We want the biaxial strain in the (0001) plane at which the volume per atom of ZnBeTeSe (P3m1) comes to 21.98 Å³, give or take 0.05 Å³. Calculations with PBEsol in VASP should tell us. The settings available for runs are -1.5, -0.75, 0, +0.75 and +1.5 %, and only those.

First up is +0.75 %, giving 22.48 Å³. So far the result is too high. We know that stretching a crystal usually gives it more volume, so that points to 0 % as the next setting. It gives 22.22 Å³. A straight line through the last two runs reaches the target at about -0.69 %. The nearest available setting is -0.75 %, which gives 21.97 Å³. That is inside the tolerance, so the search stops here after three runs.